The mean nearest-neighbour distance of LuYAl2O6 (R32) as a function of biaxial strain in the (0001) plane

Using PBE in VASP, we search for the biaxial strain in the (0001) plane that gives LuYAl2O6 (R32) a mean nearest-neighbour distance of 1.9774 Å, within a tolerance of 0.0020 Å. In this set of calculations, runs are possible at -2, -1, 0, +1 and +2 % and nowhere in between.

Our first calculation is at +2 %, and it gives 1.9892 Å.

The current value is too high. From physics, stretching a crystal usually moves its atoms apart, so the search moves on to +1 %. The result is 1.9765 Å.

That is within the tolerance, so the search ends here after two runs.